We asked at which biaxial strain in the (0001) plane the volume per atom of BN (P-6m2) reaches 9.3 Å³, to within 0.1 Å³, and answered this with rev-vdW-DF2 calculations in Quantum ESPRESSO. The setting can take only the values -1, 0, +1 and +2 %, and no other values were available for the calculations.

At 0 %, the first calculation yields 8.9 Å³. At this point the value is too low. It is known that stretching a crystal usually gives it more volume. Following this, we chose +2 %, which gives 9.3 Å³. That result lies within the tolerance, so the search stops after two runs.